Goal: among 10 films with (100) faces that contain fluorine, find one with an ionisation energy of 6.26 eV within 0.10 eV. The ionisation energy is computed with PBE in CP2K for one candidate after another.

From earlier calculations I already have the band gap of every candidate. They are listed here.

| candidate | crystal structure | film | band gap (eV) |
|---|---|---|---|
| Mg2Zn2ClF7(100) | – | 13 Å, Cl at the surface | 1.4 |
| BaSrF4(100) | Pmn2_1 | 6.0 Å | 5.9 |
| KAlF4(100) | – | 7 Å, F at the surface | 6.4 |
| KAlClF3(100) | – | 7 Å, Cl at the surface | 5.1 |
| Mg2Zn2HF7(100) | – | 13 Å, H at the surface | 2.3 |
| KAlBrF3(100) | – | 7 Å, Br at the surface | 4.5 |
| MgZnF4(100) | – | 13 Å, F at the surface | 4.3 |
| KAlHF3(100) | – | 7 Å, H at the surface | 5.6 |
| Cs2PdI2F4(100) | C2/m | 8.8 Å | 1.2 |
| SrAgSeF(100) | P4/nmm | 6.3 Å | 0.5 |

Earlier results for films with (100) faces that contain fluorine show that those with a larger band gap mostly have a higher ionisation energy. I used this to guide the choice. First run: Mg2Zn2ClF7(100), giving 6.95 eV. That is too high, so the next candidate should have a smaller band gap. I chose SrAgSeF(100), whose band gap is 0.5 eV. It gives 3.63 eV. From the last two runs, a straight line reaches the target at a band gap of about 1.2 eV. I took Cs2PdI2F4(100) (1.2 eV), the nearest one left, and got 6.21 eV. That is within tolerance of the target, so this is the crystal the search was for.